At which biaxial strain in the (100) plane does the in-plane stress of VW3Si6Ge2 (Cm) reach -4.29 GPa, within 0.80 GPa? Calculations with PET-OMat-S in UPET answer this. The available settings are -2, -1, +1 and +2 %, and no others can be run.

At +1 %, the first value is 4.01 GPa. So far the result is too high. It is known that more stretching needs more tensile stress. This points to -2 % as the next setting, which gives -8.94 GPa. A straight line through the last two runs reaches the target at about -0.9 %. The nearest available setting is -1 %, which gives -4.28 GPa. This result is close enough to the target, so no further run is needed.